The aim is to find the biaxial strain in its plane at which the mean nearest-neighbour distance of ZrHfBi2Br2 (single layer) reaches 2.8551 Å, within 0.0004 Å. Calculations with PBE in VASP are used. Only the settings 0, +0.5, +1 and +1.5 % are accessible to the calculations.

Starting at +1 %, the result is 2.8519 Å.

The current value is too low, and stretching a crystal usually moves its atoms apart. The search therefore moves to +1.5 %, which yields 2.8552 Å. With the target of 2.8551 Å met within tolerance, no further run is needed. The search took two runs.